Worked exercise: searching crystals of space group Pmn2_1 for a given transverse speed of sound

The task is to find, among 8 crystals of space group Pmn2_1, one whose transverse speed of sound is 1.772 km/s to within 0.030 km/s. Each candidate is calculated in turn with SevenNet-0 in SevenNet 0.13.0. From earlier calculations we already know the mean nearest-neighbour distance of every candidate. These values are collected in the following table.

| candidate | mean nearest-neighbour distance (Å) |
|---|---|
| Pd2SiGe | 2.489 |
| AlCuSe2 | 2.371 |
| ZnCd2TeSeS | 2.574 |
| Tl2Ag2AsCl | 2.677 |
| Zn2TeSe | 2.543 |
| NbHN | 1.806 |
| In2SeS | 2.606 |
| CdCu2SiO4 | 1.812 |

For crystals of space group Pmn2_1, earlier results suggest that the transverse speed of sound tends to be lower when the mean nearest-neighbour distance is larger. We let this guide the search.

1. A calculation for AlCuSe2 comes first and yields 2.107 km/s.
2. Too high. We therefore choose ZnCd2TeSeS, whose mean nearest-neighbour distance is larger (2.574 Å), and find 1.642 km/s.
3. Drawing a straight line through the last two points, we expect the target near a mean nearest-neighbour distance of 2.517 Å. The closest remaining candidate is Zn2TeSe, at 2.543 Å, which yields 1.755 km/s.

That matches the target of 1.772 km/s, and the search is complete.